We calculate the ionisation energy of 12 films with (100) faces with PBE0@PBE in GPAW 26.7.0, one candidate at a time, until one comes within 0.20 eV of 5.01 eV. We started from structures that had been relaxed with PBE. For reference, the candidates and their band gaps from earlier calculations are:

```
candidate           crystal structure                    film  band gap (eV)
CaPbO2(100)                      Pmma                   4.9 Å            3.8
Ga2O3(100)                       C2/m                   6.1 Å            4.5
Cs3Na6B3Se2O7(100)                  –  9 Å, Se at the surface            3.4
CaCdF4(100)                      Pmmn                   3.9 Å            7.0
Li2CN2(100)                    I4/mmm                   7.4 Å            5.3
Si2CN4(100)                      Aea2                  13.8 Å            5.9
AlPO4(100)                        I-4                   5.1 Å            8.3
AlGa2P2N(100)                    Imm2                   3.6 Å            2.7
AlGa2As3(100)                    Imm2                  10.2 Å            2.2
SiO2(100)                      rutile                  12.7 Å            7.3
AlGa4As5(100)                     I-4                  18.2 Å            1.9
GaAlAs2(100)                       C2                  20.3 Å            2.3
```

Earlier results for films with (100) faces show that those with a larger band gap mostly have a higher ionisation energy. This guides which candidate to try next.

1. First up is CaCdF4(100). The calculation gives an ionisation energy of 9.58 eV.
2. Too high, so we pick a candidate with a smaller band gap. GaAlAs2(100) has 2.3 eV and gives 5.86 eV.
3. That is too high, so we move to a crystal with a smaller band gap: AlGa4As5(100), at 1.9 eV. It gives 5.05 eV.

This crystal meets the target within the tolerance. The search took three runs in total.